**Setting the density of HSeC2 (C2/c) by varying the pressure**

We seek the pressure at which HSeC2 (C2/c) has a density of 3.603 g/cm³. A deviation of 0.040 g/cm³ is accepted. The density is calculated with rVV10, using the unnamed plane-wave code. The choice of setting is limited. A run can be made at 0, 2, 4, 6 and 8 GPa only.

We begin at 4 GPa. The result is 3.413 g/cm³. The current value is too low. We recall that pressure raises the density. This points to 8 GPa as the next setting, and the calculation gives 3.712 g/cm³. On a linear estimate, the target lies at about 6.5 GPa. The nearest setting we can use is 6 GPa. There the value is 3.576 g/cm³. That value falls within the tolerance, and the search stops here.